This section seeks the pressure that brings the lattice parameter a of Zr (hcp) to 3.20 Å within 0.01 Å, using a series of r2SCAN calculations in the unnamed code. The set of settings at which calculations were possible is limited to 0, 2, 4 and 6 GPa.

The starting point is 0 GPa, for which the calculation returns 3.25 Å.

Given that the present result is too high, and given that pressure usually shortens the lattice parameters, the appropriate next setting is 4 GPa. It gives 3.20 Å. This meets the target: at 4 GPa, the value is 3.20 Å.